# A worked search: the density of crystals that contain tin

In this example we had 12 crystals that contain tin and wanted to find one with a density of 14.1 g/cm³, within 0.2 g/cm³. We calculated the density with PET-MAD-S 1.6 in UPET, one candidate at a time. The table below lists the mean atomic mass of each candidate, which was already known before the search.

```
candidate     structure  mean atomic mass (u)
Ta2SiSnC4          P3m1                 69.59
Si6Ge2Sn3C           P3                 56.83
Na2AgSn        P6_3/mmc                 68.14
ScAuSn2O6          Pmm2                 57.53
SnC3               Imm2                 38.69
Si4GeSnC2            Pm                 40.96
Ni3Pt3Sn2         P-4m2                124.84
SnC3              P-4m2                 38.69
GeSn3F8              C2                 48.40
Mg4Si2GeSnN8         P1                 28.55
Mg4SiGe2SnN8         P1                 31.33
In5CuAgSn          P4mm                108.03
```

Our choice was guided by earlier results for crystals that contain tin. In those, a higher mean atomic mass had mostly come with a higher density.

The first candidate was In5CuAgSn, and its density came out as 8.0 g/cm³. This was too low, so next we chose a crystal with a higher mean atomic mass: Ni3Pt3Sn2, whose mean atomic mass is 124.84 u. It gave 14.2 g/cm³. The value lay within the tolerance, so this crystal was the one, and the search was complete after two runs.